A search among crystals that contain zinc for a given volume per atom

This search goes through 15 crystals that contain zinc to find one with a volume per atom of 30.651 Å³ within 0.600 Å³. The calculations use optB88-vdW in SIESTA 5.4.2, one crystal at a time.

Each candidate's mean atomic mass, which is known beforehand, is given below.

```
candidate           mean atomic mass (u)
MnZn (CsCl type)                      60
ZnCdTe2 (P-3m1)                      108
Mg2ZnCdO4 (P4/mmm)                    36
Zn2CdSb2P4 (P-42m)                    68
ZnPb2F6 (I4/mmm)                      66
Zn2SeS (Ima2)                         60
CaZnBiF (P4/nmm)                      83
ZnCdO2 (P-4m2)                        52
ZnSe (wurtzite)                       72
ZnO (zinc blende)                     41
ZnNi (CsCl type)                      62
ZnSnS2 (Imma)                         62
Rb2ZnNiCl6 (P-3m1)                    51
Sc4ZnCdO8 (F-43m)                     35
MgZn2CdO4 (Pm)                        41
```

Since earlier results for crystals that contain zinc show that a higher mean atomic mass mostly goes with a larger volume per atom, the mean atomic mass serves as a guide in this search. We start with Zn2SeS, which gives 21.538 Å³. That is below the target, so we choose ZnSe, whose mean atomic mass of 72 u is higher. It gives 24.144 Å³. Following a straight line through the last two results, the target should lie near a mean atomic mass of 102 u. The closest remaining candidate, ZnCdTe2 at 108 u, gives 30.668 Å³. This crystal therefore meets the requirement, which completes the search.